**Pressure and the mean nearest-neighbour distance of Ti (fcc)**

The aim is to find the pressure at which Ti (fcc) has a mean nearest-neighbour distance of 2.8939 Å within 0.0070 Å, using r2SCAN calculations in the unnamed code. Runs are available only at 0, 4, 8 and 12 GPa.

A first calculation at 0 GPa yields 2.9066 Å. The last result is too high. Given that pressure usually brings the atoms closer together, the search continues with 4 GPa. The result there is 2.8740 Å. The available settings do not reach 2.8939 Å within the tolerance. It lies between the results for 0 GPa and 4 GPa, which are neighbours. 0 GPa is nearest, with 2.9066 Å. By linear interpolation, the target corresponds to about 1.6 GPa.